The question is which of 11 crystals of four elements has a minimum direct gap of 0.4 eV, within 0.1 eV. I calculated the minimum direct gap for one candidate at a time, with PBEsol in Quantum ESPRESSO. Here is the formation energy of each candidate, taken from earlier calculations.

```
candidate,structure,formation energy (eV/atom)
Al2Ga2AsP3,Fmm2,-0.46
Ba2MgB2O6,R-3m,-2.85
Na2YTe2F,Cmmm,-1.65
YAlIn2N4,C2/m,-0.62
KHgAs3O6,R3,-1.11
BaSrZr2O6,Imm2,-3.39
ZrTiSn2O6,Fm-3m,-2.35
GaBTeO2,Cc,-1.18
K3Na3Au6As4,Cm,-0.37
CaCdS2O8,Amm2,-1.88
ScGaAsN,P3m1,-0.90
```

Earlier results for crystals of four elements show that those with a higher formation energy mostly have a smaller minimum direct gap. I used that to choose among the candidates. I started with GaBTeO2, which gives 1.1 eV. Too high, so I picked YAlIn2N4, whose formation energy is higher at -0.62 eV/atom. Its result is 1.4 eV. The rule of thumb doesn't hold for YAlIn2N4. Its result moved away from the target, so formation energy is not the whole story. Being above the target, the result points to a crystal with a higher formation energy. For K3Na3Au6As4, with -0.37 eV/atom, the calculation gives 0.3 eV. So this is the crystal that meets 0.4 eV.